This section describes a search: at which pressure does the volume per atom of Ba2ScCu3O7 (Pmmm) come to 12.301 Å³, within 0.030 Å³? The calculations were done with PBEsol, using the unnamed code. We can run the calculation at 0, 2, 4 and 8 GPa, and at no other setting.

We start at 0 GPa and obtain 12.483 Å³.

The result so far is too high, and pressure lowers the volume per atom. On that basis the search continues with 2 GPa, which returns 12.292 Å³.

With this result inside the tolerance, the search is complete. It took two runs in total.